Volume per atom of HfTi2MoN4 (P3m1) as a function of pressure

Question: at which pressure does the volume per atom of HfTi2MoN4 (P3m1) reach 9.89 Å³, within 0.01 Å³? The answer is obtained from PET-MAD-S 1.6 calculations in UPET. Calculations are available only at 0, 1.5, 3, 4.5 and 6 GPa.

Run 1: 0 GPa, result 10.06 Å³.

It is known that pressure lowers the volume per atom. As the value so far is too high, the search continued with 3 GPa. The result was 9.95 Å³.

A straight line through the last two results puts the target near 4.6 GPa. At 4.5 GPa, the nearest setting available, the value is 9.89 Å³.

The deviation from the target 9.89 Å³ is within the tolerance, so the search stops here.